Calculations with G0W0@LDA in ABINIT are used to find the biaxial strain in the (0001) plane that brings the band gap of HfSe2 (CdI2 type) to 0.63 eV, within 0.01 eV. All structures used here had first been relaxed with PBE+D3(BJ). Calculations can be done at -0.75, 0, +0.75 and +1.5 % and at no other setting.

Starting at 0 %, the result is 0.73 eV. Too high as it stands, the result leaves the direction open, so a second run is made at -0.75 %, giving 0.63 eV. With this value the target of 0.63 eV is met, and no further run is needed.